Goal: pick, from 12 crystals of two elements, a crystal with a minimum direct gap of 1.2 eV within 0.1 eV. The minimum direct gap comes from r2SCAN runs in GPAW 26.7.0, one candidate at a time. Before these runs, rVV10 relaxes each crystal structure.

We have the mean atomic mass for all candidates in advance, as listed here.

| candidate | structure | mean atomic mass (u) |
|---|---|---|
| GeSe | Pnma | 76 |
| GeS | rock salt | 52 |
| AlN | P6_3/mmc | 20 |
| GeS | Pnma | 52 |
| GeTe | wurtzite | 100 |
| GeTe | rock salt | 100 |
| MoTe2 | P6_3/mmc | 117 |
| GaN | P6_3/mmc | 42 |
| MoSe2 | P6_3/mmc | 85 |
| MoSe2 | R3m | 85 |
| GeTe | Pnma | 100 |
| BN | P-6m2 | 12 |

For crystals of two elements, earlier results link a higher mean atomic mass to a smaller minimum direct gap in most cases, and the search follows this trend.

The search begins with GeTe (rock salt). Its minimum direct gap comes out at 0.4 eV. Below target. Next comes GeSe, with a lower mean atomic mass (76 u), and the result is 1.2 eV. This crystal satisfies the target of 1.2 eV within the tolerance, and the search closes after two runs.